This entry follows a search among 11 films with (11-20) faces for an electron affinity of 3.779 eV, to within 0.060 eV. Each candidate was calculated in turn with LAK in VASP 6.6.1. Structures were relaxed with PBEsol first, and the properties were then calculated on those fixed structures with a different method. Earlier calculations give the following values of band gap for the candidates.

```
candidate          crystal structure                     film  band gap (eV)
B2PN(11-20)                      R3m                    8.7 Å            0.7
AlInP2(11-20)                    R3m                    8.0 Å            2.0
Ga3SbAs2(11-20)                 P3m1                    8.3 Å            1.2
MgZnNF(11-20)                  P-6m2                    7.0 Å            1.7
AlSb(11-20)                        –  11 Å, Sb at the surface            1.5
Ga5As4P(11-20)                   R3m                    6.0 Å            0.6
NaBeAs(11-20)               P6_3/mmc                    3.8 Å            2.0
Pb2SeS(11-20)                   R-3m                    4.2 Å            2.0
CdHgTeSe(11-20)                    –   9 Å, Se at the surface            1.1
ScTlSe2(11-20)                  R-3m                    7.8 Å            1.6
GaIn4As2P3(11-20)                R3m                    8.3 Å            1.7
```

Within films with (11-20) faces, the band gap and the electron affinity have mostly moved in opposite directions in earlier results: a larger band gap, a smaller electron affinity. That helps decide where to look. Starting with Ga5As4P(11-20), the calculated electron affinity is 4.712 eV. Since the value is too high, the next candidate should have a larger band gap. That is Ga3SbAs2(11-20), at 1.2 eV, and it yields 3.818 eV. The search is finished: this is the crystal that was sought, found after two runs.